We have 11 crystals of space group I-4m2 and want one with a maximum zone-centre phonon frequency without LO shift of 173 cm⁻¹, allowing 20 cm⁻¹. Calculations with MACE-MPA-0 in MACE are made for one candidate at a time. For each candidate, the table lists the mean nearest-neighbour distance from earlier calculations.

```
candidate	mean nearest-neighbour distance (Å)
Cd5Te4Se	2.8313
GdScSi4	2.5237
Ni3Pd3Sb2	2.6832
Si9C	2.2510
SrNiAgAs2	2.7196
NiPtSi	2.3959
GaIn2As2P	2.5537
La2Zr3ZnO10	2.1201
Zn4PbS5	2.4123
HfTiSe4	2.5744
Li2NiAuO4	2.0703
```

Among crystals of space group I-4m2, a larger mean nearest-neighbour distance has mostly gone together with a lower maximum zone-centre phonon frequency without LO shift in earlier results, and this guides our choice.

The search opens with Ni3Pd3Sb2. Its maximum zone-centre phonon frequency without LO shift is 199 cm⁻¹. Since we are above the target, we choose a crystal with a larger mean nearest-neighbour distance. SrNiAgAs2, at 2.7196 Å, gives 184 cm⁻¹. This is the crystal we were looking for, and the search ends here after two runs.